Finding the strain along [11-20] under uniaxial stress at which the volume per atom of Se (P3_221) is 24.25 Å³, within 0.02 Å³, took several PBE+D4 calculations in VASP 6.6.1, which I describe below. I should add that I can only run the calculations at -1.6, -0.8, 0, +0.8 and +1.6 % and at nothing in between.

To begin with I tried -1.6 %, which gave 24.14 Å³. The value so far was too low, and since stretching a crystal usually gives it more volume, the next setting had to lie on the side that corrects this. I chose 0 %, which gave 24.34 Å³. Drawing a straight line through the last two results puts the target at roughly -0.72 %. The closest setting I could use was -0.8 %, and there the result was 24.24 Å³. Since this lies within the tolerance, the search was complete after three runs.

To keep things in one place, I have collected all of those runs below, in the order they were made.

| strain (%) | volume per atom (Å³) |
|---|---|
| -1.6 | 24.14 |
| 0 | 24.34 |
| -0.8 | 24.24 |